## Screening crystals that contain phosphorus for a target minimum direct gap

Calculations with r2SCAN0 in VASP 6.6.1 were made, one candidate at a time, to find which of 12 crystals that contain phosphorus reached a minimum direct gap of 2.3 eV, within 0.1 eV. The structures used here had previously been relaxed with PBEsol. The search made use of the mean atomic mass, known for every candidate, as listed in the following table.

```
candidate            mean atomic mass (u)
AlInAsP (Pmm2)                       61.9
Mg3P2 (P-3m1)                        27.0
KMgP (P4/nmm)                        31.5
In3SbAsP (P3m1)                      95.4
InP (zinc blende)                    72.9
B3SbAsP (P3m1)                       43.3
Al6Sb2AsP3 (Pm)                      47.8
Al2AsP (R3m)                         40.0
B6Sb2AsP3 (Pm)                       39.7
AlP (wurtzite)                       29.0
Al3AsP2 (P3m1)                       36.3
Rb2Ti2Au2PN3 (Fmm2)                  73.4
```

For crystals that contain phosphorus, a higher mean atomic mass had mostly coincided with a smaller minimum direct gap in earlier results, so candidates were selected with this in mind. The calculation for Mg3P2, the first candidate, gave 3.7 eV. As the result lay above the target, Al6Sb2AsP3 was taken next for its higher mean atomic mass of 47.8 u, and it gave 2.2 eV. It was thus the crystal the search had aimed at, and no further candidates were examined.